Which pressure brings the mean nearest-neighbour distance of LiZnAs (half-Heusler) to 2.40 Å, within 0.01 Å, was established by successive PBEsol calculations with VASP. Calculations are available only at 0, 4, 8, 12 and 16 GPa, so the search is confined to these settings.

A first run at 0 GPa produces 2.55 Å. Because pressure usually brings the atoms closer together, a result that is too high points to the side of the range where 8 GPa lies, and the run at that setting gave 2.46 Å. The straight line connecting the two latest results crosses the target at about 13.3 GPa, and the nearest available choice, 12 GPa, gives 2.43 Å. Drawing a straight line through the last two points suggests a setting of about 16.0 GPa. The calculation at 16 GPa, the nearest possible value, gives 2.40 Å. This lies within the tolerance, and the search ended there.